Calculations with r2SCAN+rVV10 in the unnamed plane-wave code are used to find the biaxial strain in the (100) plane that brings the in-plane stress of GaNi5P (P4/mmm) to 2.32 GPa, within 0.50 GPa. Calculations are available only at the following settings: -1.6, -0.8, +0.8 and +1.6 %.

The search begins at -0.8 %, with a result of -2.74 GPa. The result is too low, and because more stretching needs more tensile stress, the next setting is +1.6 %. It yields 4.66 GPa. Drawing a straight line through the last two results puts the target near +0.84 %. At +0.8 %, the nearest setting, the value is 2.45 GPa. The result meets the target of 2.32 GPa within the tolerance, so no further run is needed. The search took three runs.

All runs, in the order performed, are collected in the table below.

| strain (%) | in-plane stress (GPa) |
|---|---|
| -0.8 | -2.74 |
| 1.6 | 4.66 |
| 0.8 | 2.45 |